## Zn6TeS5 (Cm): choice of strain along [100] under uniaxial stress for a target minimum direct gap

This entry looks for the strain along [100] under uniaxial stress at which Zn6TeS5 (Cm) has a minimum direct gap of 0.623 eV, within 0.010 eV. The runs use PBE in VASP. The choice of setting is limited to -2, -1, 0, +1 and +2 %.

The search starts at 0 %. The result there is 0.754 eV. The result is too high. With only one point, the direction is unknown. A second run at -2 % gives 0.875 eV. The next setting comes from a straight line through the last two runs, which gives about +2.2 %. The nearest available choice is +2 %. The run there gives 0.623 eV. The search ends here, after three runs. The result is within the tolerance.